Share of Ga replaced by Al as a control parameter for the volume per atom of GaN (wurtzite)

The aim here is to find the share of Ga replaced by Al at which the volume per atom of GaN (wurtzite) equals 10.615 Å³ to within 0.040 Å³. The calculations use PBEsol as implemented in VASP 6.6.1. Calculations are available only at 0, 33.3, 66.7, 83.3 and 100 %.

The first run, at 33.3 %, gives 11.057 Å³. A value above the target after one run leaves the direction open, so the next run is placed at 0 %. The result is 11.358 Å³. A straight line through the last two runs reaches the target at about 82 %. The nearest available setting is 83.3 %, which gives 10.612 Å³. The value falls within the tolerance, which ends the search after three runs.

Every run mentioned above appears in the following table, ordered as the runs were carried out.

| share replaced (%) | volume per atom (Å³) |
|---|---|
| 33.3 | 11.057 |
| 0 | 11.358 |
| 83.3 | 10.612 |